The question addressed here is at which strain along [1-100] under uniaxial stress the volume per atom of MgB2 (P6/mmm) equals 9.596 Å³ to within 0.020 Å³. Calculations with PET-OMAD-S in UPET are used to answer it. The available runs are restricted to the settings 0, +1.5, +3 and +4.5 %.

The initial run is made at 0 % and gives 9.486 Å³. It is known that stretching a crystal usually gives it more volume. With the present value too low, the appropriate next setting is +3 %, and it gives 9.710 Å³. Drawing a straight line through the two most recent results gives about +1.5 % for the target. The run at +1.5 %, the nearest available setting, gives 9.595 Å³. The result agrees with the target of 9.596 Å³ within the tolerance, so no further run is needed.

The following table summarises every run in the order in which it was carried out.

```
strain (%)  volume per atom (Å³)
0                          9.486
3                          9.710
1.5                        9.595
```